## Finding the share of Te replaced by Se that gives AlAgTe2 (I-42d) a chosen lattice parameter a

At what share of Te replaced by Se does the lattice parameter a of AlAgTe2 (I-42d) reach 5.9963 Å, to within 0.0200 Å? We answer this with PBEsol calculations in VASP 6.6.1. Since calculations could be done at 0, 50, 75 and 100 % only, the question must be answered among these values.

We begin at 0 % and obtain 6.2840 Å. Too high at the outermost setting: the remaining candidates all lie on one side. Moving to 50 %, we obtain 6.1124 Å. From a straight line through the two latest points, the target should lie at roughly 84 %. A run at 75 %, the nearest setting to this, yields 6.0067 Å. That is close enough to 5.9963 Å, and the search stops after three runs.